Crystals of two elements with a prescribed effective electron mass

The question is which of 11 crystals of two elements has an effective electron mass of 0.34 mₑ, within 0.02 mₑ. The effective electron mass is calculated with PBE+SOC in FLEUR, one candidate at a time. The geometries come from an earlier relaxation with PBEsol.

The table below lists the band gap of every candidate, taken from earlier calculations.

| candidate | band gap (eV) |
|---|---|
| GeO2 (rutile) | 1.6 |
| CdS (zinc blende) | 1.1 |
| KBr (rock salt) | 4.3 |
| ZrO2 (P4_2/nmc) | 4.1 |
| Mg3P2 (P-3m1) | 1.2 |
| CaBr2 (Pnnm) | 4.4 |
| SrS (rock salt) | 2.4 |
| CsBr (rock salt) | 4.3 |
| CdF2 (fluorite) | 3.1 |
| RbBr (rock salt) | 4.2 |
| BeS (zinc blende) | 3.1 |

For crystals of two elements, earlier results show that a larger band gap mostly goes with a larger effective electron mass, and this guides the choice.

The calculation for BeS, taken first, yields 0.37 mₑ.

Too high. Moving to a smaller band gap, the next candidate is SrS (2.4 eV), which gives 0.41 mₑ.

Against expectation from the band gap, the result for SrS lies further from the target. Further candidates follow. Since the result lies above the target, the next candidate should have a smaller band gap. The choice is Mg3P2 (1.2 eV), giving 0.34 mₑ.

The crystal sought is thus found, its value meeting the target of 0.34 mₑ within the tolerance.